**Ta2O5 (Cmmm): finding the pressure that gives the wanted mean nearest-neighbour distance**

Goal: a mean nearest-neighbour distance of 1.934 Å for Ta2O5 (Cmmm), within 0.001 Å, by adjusting the pressure. Calculations: PBE, SIESTA 5.4.2. The only settings available for runs are 0, 2.5, 5 and 7.5 GPa.

I began with 2.5 GPa and got 1.941 Å.

The result so far is too high. Since pressure usually brings the atoms closer together, I moved to 5 GPa, which gives 1.934 Å.

The target of 1.934 Å is met within the tolerance, and the search stops.